The target was a maximum gap near the Fermi level of 0.405 eV, within 0.100 eV, and the candidates were 10 point defects in crystals that contain silicon. I calculated them one at a time with PBE in Quantum ESPRESSO. The table below lists the change in volume per atom of each candidate, taken from earlier calculations.

| candidate | crystal structure | defect | change in volume (%) |
|---|---|---|---|
| SiPbO3 | cubic perovskite | F-doped, cell of 40 atoms | 2.9 |
| VCoSi | I-4m2 | 25% Ni, −1% biaxial strain in the (001) plane | 0.5 |
| Mg2SiGeN4 | Pc | C-doped, cell of 32 atoms | 1.1 |
| LuNbSi2O8 | I-4m2 | In-doped, cell of 48 atoms | 3.4 |
| MgSiO3 | Imm2 | Ge-doped, cell of 30 atoms | 2.3 |
| Si2Ge | P3m1 | Al-doped, cell of 24 atoms | 0.6 |
| TiSiO4 | Cmmm | 6.25% F | 0.9 |
| Hf3Si3N8 | R3 | 12.5% C | 2.3 |
| TiSiN2O | Cm | 25% F | −0.3 |
| Si7Ge5 | P3m1 | P-doped, cell of 36 atoms | −0.2 |

For point defects in crystals that contain silicon, a larger change in volume per atom had mostly gone with a larger maximum gap near the Fermi level in earlier results. I chose candidates with that in mind.

1. The first candidate was In-doped LuNbSi2O8, and its maximum gap near the Fermi level came out as 3.162 eV.
2. Too high, so I moved to a smaller change in volume per atom and tried VCoSi with 25% Ni, whose change in volume per atom is 0.5 %. The result was 0.612 eV.
3. That was too high, so I took a crystal with a smaller change in volume per atom next: P-doped Si7Ge5, with a change in volume per atom of −0.2 %. It gave 0.388 eV.

Since that was close enough to 0.405 eV, this crystal was the one sought.